The candidates are 16 crystals that contain oxygen, and the target is a mean nearest-neighbour distance of 2.1030 Å, within 0.0200 Å. Calculations with WC in GPAW treat them one at a time. For all candidates, the mean atomic mass is available beforehand:

| candidate | structure | mean atomic mass (u) |
|---|---|---|
| HgAs2O6 | P-31m | 49.6 |
| LaAgO3 | cubic perovskite | 59.0 |
| ZrSiO4 | F-43m | 30.6 |
| PbTiO3 | P4mm | 60.6 |
| AgBO2 | I-42d | 37.7 |
| Sr3SeO2 | P-3m1 | 62.3 |
| KPH2SeO3 | Cm | 24.9 |
| KNbO3 | Amm2 | 36.0 |
| NaTaO3 | R3c | 50.4 |
| ZrSiO4 | Cmmm | 30.6 |
| Li2TaNbO6 | R3 | 38.4 |
| Ba2LaTaO6 | Pmm2 | 69.1 |
| SrTaNO2 | P4mm | 62.9 |
| ZnO | zinc blende | 40.7 |
| YGaO3 | cubic perovskite | 41.3 |
| HfO2 | P4_2/mnm | 70.2 |

Within crystals that contain oxygen, those with a higher mean atomic mass have mostly shown a larger mean nearest-neighbour distance in earlier results, and the selection follows this rule.

First, Li2TaNbO6 is calculated, giving a mean nearest-neighbour distance of 1.9300 Å. This is too low, so a crystal with a higher mean atomic mass is next: HgAs2O6, with 49.6 u. It gives 1.9136 Å. With HgAs2O6, the result moved the wrong way, a sign that the mean atomic mass does not determine everything. The search proceeds nonetheless. With the result below the target, the search moves to a higher mean atomic mass and takes PbTiO3 (60.6 u), which gives 1.9980 Å. The next candidate, Ba2LaTaO6, has a higher mean atomic mass of 69.1 u, chosen because the last result was too low. Its result is 2.1380 Å. With the result above the target, the search moves to a lower mean atomic mass and takes SrTaNO2 (62.9 u), which gives 2.0936 Å. The search therefore ends here, with this crystal as the one sought.